At which strain along [010] under uniaxial stress does the volume per atom of SrSnO3 (Imma) reach 13.55 Å³, within 0.01 Å³? We answer this with PBEsol calculations in VASP 6.6.1. Only the settings 0, +1.2, +2.4 and +3.6 % are available for runs.

We start at 0 % and get 13.29 Å³. Because stretching a crystal usually gives it more volume, a value that is too low points to +1.2 %. That run gives 13.38 Å³. Draw a straight line through the last two results: it hits the target near +3.5 %. The nearest setting we can use is +3.6 %, and it gives 13.55 Å³. This meets the target within the tolerance, and the search ends.